Which of these 9 crystals that contain germanium has a transverse speed of sound of 2.929 km/s, within 0.080 km/s? We find out by calculating one candidate after another with PET-MAD-S 1.6 in UPET 0.3.1.

Earlier calculations give the volume per atom for each candidate, as follows.

| candidate | structure | volume per atom (Å³) |
|---|---|---|
| SiGeSnN4 | Pm | 12.9 |
| Ge5Pb3 | R3m | 28.9 |
| Si12Ge3Sn | R3m | 21.4 |
| BaScGeH | P-6m2 | 22.9 |
| GeSn | P-3m1 | 29.5 |
| Sc2GeTe | R-3m | 23.3 |
| LiAgGeS3 | P2_1 | 21.4 |
| Ge3Sn3N8 | C2 | 13.1 |
| GeSn2Sb | Cm | 26.0 |

In earlier results for crystals that contain germanium, volume per atom and transverse speed of sound mostly move in opposite directions: a larger volume per atom, a lower transverse speed of sound. That tells us where to look.

We start with Ge5Pb3, which gives 1.325 km/s.

The result is below the target, so we move to a smaller volume per atom. Si12Ge3Sn has 21.4 Å³ and gives 3.860 km/s.

A straight line through the last two results puts the target at a volume per atom of about 24.2 Å³. Of the candidates left, Sc2GeTe comes nearest, at 23.3 Å³, and gives 3.063 km/s.

Too high, so we go to a larger volume per atom: GeSn2Sb (26.0 Å³), which gives 1.709 km/s.

After four runs, the search ends without a match. The rule behind the search, together with the results, puts the volume per atom of the wanted crystal between 23.3 Å³ and 26.0 Å³, and no candidate we have not yet tried lies in that interval. The nearest result was for Sc2GeTe, with 3.063 km/s.